## Share of Cd replaced by Mg required for a target lattice parameter a of CdO (rock salt)

At which share of Cd replaced by Mg does the lattice parameter a of CdO (rock salt) reach 4.345 Å, within 0.040 Å? Calculations with PBE+D3(BJ) in SIESTA 5.4.2 answer this. Calculations are available only at 0, 25, 50, 75 and 100 %.

At 75 %, the first result is 4.420 Å. This is too high, and one run does not show which way to go, so a second run follows at 50 %. It gives 4.554 Å.

The last two runs, joined by a straight line, reach the target at about 89 %. The run at 100 %, the nearest setting, yields 4.231 Å. Between the neighbouring settings 75 % and 100 %, the results pass the target 4.345 Å without either coming within the tolerance. Setting 75 % comes closest, with 4.420 Å. By linear interpolation the target would be reached at about 85 %.